A search over pressure for the wanted density of K3AuO (Pm-3m)

Here is the question. At which pressure does the density of K3AuO (Pm-3m) reach 4.0 g/cm³, within 0.1 g/cm³? We answer it with MACE-MPA-0 calculations in MACE. Nothing between the listed points is computed. The available settings are 0, 1.5, 3 and 4.5 GPa.

The first run is at 0 GPa. It gives 3.7 g/cm³. Right now we are too low. From physics, pressure raises the density. So the next run should use 3 GPa. That run gives 4.2 g/cm³. Draw a straight line through the last two runs. It hits the target at about 1.8 GPa. The nearest setting we can use is 1.5 GPa, and it gives 4.0 g/cm³. This meets the target 4.0 g/cm³ within the tolerance. No more runs are needed.